One candidate at a time, r2SCAN calculations in VASP 6.6.1 give the effective hole mass of 12 crystals that contain calcium, with the aim of reaching 0.37 mₑ within 0.06 mₑ.

Values of the band gap for all candidates come from earlier calculations and are shown here.

```
candidate   structure  band gap (eV)
Ba2Ca2BiPS       I4mm            0.7
SrCaTi2O6        Cmmm            2.3
CaAl2C2         P-3m1            1.1
Ca3SiO           Imma            0.3
Sr3CaSe4        Pm-3m            2.6
CaMg2PN        P4/mmm            0.6
Ca2TaBiO6        C2/m            2.7
CaBrCl           Cmmm            5.4
CaSe        CsCl type            1.2
CaZrHfPbO6        R3m            4.2
Ca4BiSbO         Cmcm            1.2
Ca3HfSnO7        I4mm            3.8
```

Earlier results for crystals that contain calcium show that those with a larger band gap mostly have a larger effective hole mass. This guides the choice of the next candidate.

1. The first candidate is CaMg2PN, and its effective hole mass comes out as 0.20 mₑ.
2. The result lies below the target. The next candidate therefore has a larger band gap: CaSe, at 1.2 eV, which gives 0.33 mₑ.

The search ends here, as this crystal is the one that was looked for.